The task: find the share of Hf replaced by Zr at which HfS2 (CdI2 type) has a volume per atom of 22.55 Å³, give or take 0.02 Å³. Calculations with r2SCAN+D3(BJ), run in the unnamed code, will answer it. You cannot pick any value you like here. Runs are possible at 0, 25, 50, 75 and 100 %, and at no other settings.

To begin, a run at 0 % yields 22.35 Å³. Because we started at an extreme setting and the result was too low, there is only one direction left to go. Next comes 50 %, which gives 22.54 Å³. That is within the tolerance of the target, so the search is finished.